This entry tracks a search over share of S replaced by Se for ZnS (zinc blende). The target is a band gap of 2.77 eV within 0.06 eV, and each run uses r2SCANh in VASP 6.6.1. Relaxation of the structures was done separately, with PBEsol, ahead of these runs. We can run at 0, 25, 50 and 100 %, with nothing in between.

First run at 100 %: 2.57 eV. Since the opening run already used the extreme setting and fell short, the search can only move one way from here. Running 25 % next: 3.14 eV. Fitting a straight line to the last pair of runs points to about 74 %. At 50 %, the nearest setting on offer, the result is 2.89 eV. Search ends without a match. The target of 2.77 eV lies between the results for 50 % and 100 %, which are neighbouring settings, but neither is within tolerance. Closest is 50 % at 2.89 eV. A straight line between the two results reaches the target at about 69 %.

Every run mentioned above appears in the table below, in run order.

| share replaced (%) | band gap (eV) |
|---|---|
| 100 | 2.57 |
| 25 | 3.14 |
| 50 | 2.89 |